We ask at which strain along [1-100] under uniaxial stress the maximum zone-centre phonon frequency without LO shift of NbN (WC type) reaches 535.36 cm⁻¹, within 0.60 cm⁻¹. We answer this with PBEsol calculations in VASP 6.6.1. Calculations are available only at 0, +1, +2 and +3 %.

At 0 %, the first calculation yields 547.91 cm⁻¹. The opening run, at an extreme setting, returns too high a value. This leaves settings on one side only. With +2 %, the result is 539.53 cm⁻¹. Fitting a straight line to the last two points gives roughly +3.0 %. The nearest setting we can use is +3 %. It returns 534.95 cm⁻¹. The target, 535.36 cm⁻¹, is thus met within the tolerance. In total the search took three runs.